At what biaxial strain in the (0001) plane would the maximum zone-centre phonon frequency without LO shift of AlGaIn2O6 (P-6m2) reach 707.0 cm⁻¹, within 1.0 cm⁻¹? Calculations with PBE in the unnamed code were used to find out. Only a fixed set of settings was available for the simulations: -1, 0, +1 and +2 %.

A first calculation at 0 % yielded 692.8 cm⁻¹. The value was below the target, but one run gave no direction, so the next was made at +1 %, giving 699.3 cm⁻¹.

Fitting a straight line to the last two runs gave an estimate of about +2.2 %. The closest available setting was +2 %, and it yielded 706.6 cm⁻¹. This matched 707.0 cm⁻¹ closely enough, and the search was complete.